Using r2SCAN in the unnamed code, we look for the share of Ni replaced by Pd that gives In2Ni4CuAg (Pm) a mean nearest-neighbour distance of 2.67 Å, within 0.01 Å. Only a discrete set of settings can be examined here, namely 0, 37.5, 62.5, 75 and 100 %.

At 37.5 %, the starting point, the result is 2.63 Å.

Too low, then. To learn which way the value moves, a second run is made at 0 %, yielding 2.56 Å.

A linear estimate from the last two runs places the target near 59 %. We take the nearest available setting, 62.5 %, and obtain 2.67 Å.

The result meets the target of 2.67 Å within the tolerance, which ends the search after three runs.